We have 9 crystals of space group Cm and want one whose band gap is 1.236 eV, plus or minus 0.090 eV. One candidate at a time, we calculate it with PBE in Quantum ESPRESSO. Here's the mean atomic mass of each candidate, known before we start.

```
candidate      mean atomic mass (u)
Li2TaNbO6                        38
Zn2Al3GaO8                       29
Fe2CoNi                          57
Hf2Si3GeN8                       45
Al2In4As3P3                      69
Al3In3AsP5                       55
Be4Si3GeAs4P4                    39
AlGaSbAs                         73
Ga2Sb2AsN3                       62
```

Among crystals of space group Cm, a higher mean atomic mass has mostly gone with a smaller band gap in earlier results, so we can use the mean atomic mass as a guide.

The first candidate is Hf2Si3GeN8, which gives 1.981 eV. The value is above the target, so we move to Al3In3AsP5, with its higher mean atomic mass of 55 u. It gives 1.195 eV. That is within the tolerance, so this crystal is the one we were looking for, found after two runs.